I wanted to find out which of 12 crystals that contain bismuth had a volume per atom of 32.1 Å³, within 0.4 Å³. The candidates were calculated one at a time with r2SCAN+D4 in the unnamed plane-wave code. For all candidates, the mean atomic mass was already available, as shown in the table.

| candidate | structure | mean atomic mass (u) |
|---|---|---|
| LiBiO3 | R-3 | 53 |
| AlGa2Cd3Bi3Te3 | Cm | 126 |
| GaIn3BiAs3 | Amm2 | 106 |
| Bi4SeS5 | Pm | 108 |
| Bi2Te2S | R-3m | 141 |
| Bi2Se3 | R-3m | 131 |
| Bi4Se3S3 | P2/m | 117 |
| Ag2Bi2SeS3 | R-3m | 101 |
| Bi2S3 | R-3m | 103 |
| Bi2Te2Se | R-3m | 150 |
| BiSI | Pnma | 123 |
| Bi2SI2O | P-4m2 | 120 |

Among crystals that contain bismuth, a higher mean atomic mass had mostly come with a larger volume per atom in earlier results, so this trend was followed when picking candidates.

The first candidate was Bi2Se3, with a calculated volume per atom of 29.3 Å³.

Since the result was below the target, I moved to a higher mean atomic mass and took Bi2Te2S (141 u). This gave 32.2 Å³.

This was the crystal that was being looked for, so the search ended.